# A crystal with a set ionisation energy among films with (11-20) faces that contain arsenic

Goal: find among 9 films with (11-20) faces that contain arsenic one with an ionisation energy of 3.42 eV within 0.02 eV. Candidates are calculated one after another using PBEsol in the unnamed code.

The following table gives the band gap of each candidate. All values come from earlier calculations.

| candidate | crystal structure | film | band gap (eV) |
|---|---|---|---|
| Ga4Sb2AsP(11-20) | – | 8 Å, P at the surface | 0.8 |
| AlGaAsN(11-20) | P3m1 | 5.3 Å | 0.8 |
| AlInSbAs(11-20) | P3m1 | 10.8 Å | 0.9 |
| GaIn2As3(11-20) | P3m1 | 4.2 Å | 1.5 |
| GaIn3AsN3(11-20) | P3m1 | 3.6 Å | 1.4 |
| Al2GaAs3(11-20) | P3m1 | 4.0 Å | 1.7 |
| Ga2In3As5(11-20) | R3m | 4.2 Å | 1.5 |
| BaHfAs2(11-20) | R-3m | 8.0 Å | 0.2 |
| AlGa2BAs4(11-20) | P3m1 | 5.8 Å | 0.2 |

Earlier results for films with (11-20) faces that contain arsenic show a trend. Those with a larger band gap mostly have a higher ionisation energy. This guides the choice of the next candidate.

Candidate 1 is GaIn2As3(11-20). The calculated ionisation energy is 5.17 eV. That is too high. Next comes a crystal with a smaller band gap: BaHfAs2(11-20), at 0.2 eV. It gives 3.43 eV. This is the crystal that was looked for. The search ends here.